The aim is to find the thickness of a film with (100) faces at which the mean nearest-neighbour distance of Co2C (Pnnm) equals 1.882 Å to within 0.001 Å. I use PET-OMat-S calculations carried out with UPET. Only the settings 4.3, 6.5, 8.6 and 10.8 Å could be computed, so the answer has to be chosen from among them.

I begin at 4.3 Å, where I find 1.866 Å. I began at an extreme of the setting range and obtained a value below the target. That left settings on one side only, and I continued with 6.5 Å, which yielded 1.878 Å. The change was in the right direction yet too small. I move further, to 10.8 Å, and obtain 1.886 Å. The runs at 6.5 Å and 10.8 Å enclose the target. A run at 8.6 Å in between yields 1.883 Å. This matches the target of 1.882 Å within the tolerance, so I stopped the search after four runs.